**Finding a crystal with a chosen effective electron mass among crystals that contain phosphorus**

The search looks among 9 crystals that contain phosphorus for one with an effective electron mass of 0.297 mₑ, to within 0.010 mₑ. Candidates are calculated one after the other with r2SCAN in the unnamed code.

The candidates and their band gap, as found in earlier calculations, are as follows.

\begin{tabular}{lr}
\hline
candidate & band gap (eV) \\
\hline
Cd2Ge2As3P (C2) & 0.376 \\
Li4Zn4As3P (P-43m) & 1.374 \\
Al3Ga2InAs5P (Cm) & 1.221 \\
Ga2CuPSeS (C222\_1) & 0.711 \\
Cu3P (ReO3 type) & 0.589 \\
GaIn4As2P3 (I-4m2) & 0.690 \\
Al5AsP3N (Imm2) & 1.586 \\
AgPO3 (Fd-3m) & 1.298 \\
Ga3CuP2S2 (P-4m2) & 1.067 \\
\hline
\end{tabular}

For crystals that contain phosphorus, earlier results suggest that the effective electron mass is mostly larger where the band gap is larger. The choice of candidates follows this trend.

Starting with Ga3CuP2S2, the effective electron mass comes out at 0.166 mₑ.

The result is below the target. The next candidate, Al5AsP3N, has a larger band gap of 1.586 eV and gives 0.334 mₑ.

Joining the last two results with a straight line points to a band gap of roughly 1.472 eV. Of those left, Li4Zn4As3P, at 1.374 eV, is nearest. It gives 0.296 mₑ.

Since the value is within the tolerance, this crystal is the answer, and no further crystals need to be checked.